Volume per atom of Mg3CuO4 (Pm-3m) as a function of biaxial strain in the (001) plane

Calculations with PBEsol in GPAW are used to determine the biaxial strain in the (001) plane at which Mg3CuO4 (Pm-3m) has a volume per atom of 9.190 Å³, within 0.010 Å³. Runs can be carried out at -1, -0.5, 0, +0.5 and +1 %, and at no other settings.

Starting at 0 %, the calculation returns 9.309 Å³. As the result is too high and stretching a crystal usually gives it more volume, the search moves to −0.5 %. That run gives 9.251 Å³. From a straight line through the latest two points, the target is expected at about −1.03 %. The next run therefore uses −1 %, the closest available setting, and yields 9.194 Å³. This lies within the tolerance, and the search ends.

In order of execution, the runs are summarized in the table below.

| strain (%) | volume per atom (Å³) |
|---|---|
| 0 | 9.309 |
| −0.5 | 9.251 |
| −1 | 9.194 |